## Finding the pressure that gives Mg3Sb2 (P-3m1) a wanted Debye temperature

For Mg3Sb2 (P-3m1), we search for the pressure that yields a Debye temperature of 250.83 K, allowing a deviation of 1.00 K. Each trial is a calculation with PBEsol in VASP. The settings available for the runs are limited to 0, 1, 2 and 3 GPa.

The first run, at 3 GPa, gives 262.17 K. With the first setting at the end of the range giving a value that is too high, there is only one direction left in which to look. The search therefore continues with 1 GPa, which yields 251.31 K. Since this is within the tolerance, no further runs are needed, and the search ends after two runs.